Screening crystals of four elements for a target elastic constant C13

Calculations with MACE-MPA-0+D3(BJ) in MACE 0.3.16 were made one candidate at a time to find which of 10 crystals of four elements had an elastic constant C13 of 143.4 GPa, with a tolerance of 5.0 GPa. For each candidate, the formation energy was available from previous calculations, as the table shows.

```
candidate     structure  formation energy (eV/atom)
YScInN3            P3m1                       -1.25
ScNbGe2O8         I-4m2                       -2.45
RbNaSeO4          P-3m1                       -1.55
LaTi2AgO6        P4/mmm                       -2.93
Zr2HfSnO8           I-4                       -3.17
LaYAl2O6         P4/mmm                       -3.52
YScAl2O6             R3                       -3.40
Mg2Cd4Te3Se3       P3m1                       -0.63
Cs2Zn3SeN2       P6/mmm                       -0.11
CdHgSeS            P3m1                       -0.42
```

Among crystals of four elements, a higher formation energy had mostly gone with a lower elastic constant C13 in earlier results. The choice of candidates followed this trend.

1. Starting with YScInN3, the calculation gave 90.3 GPa.
2. Since the result was too low, the search moved to ScNbGe2O8, a crystal with a lower formation energy of -2.45 eV/atom. Its value was 140.5 GPa.

It was thus the crystal that had been looked for, with a result matching the target of 143.4 GPa.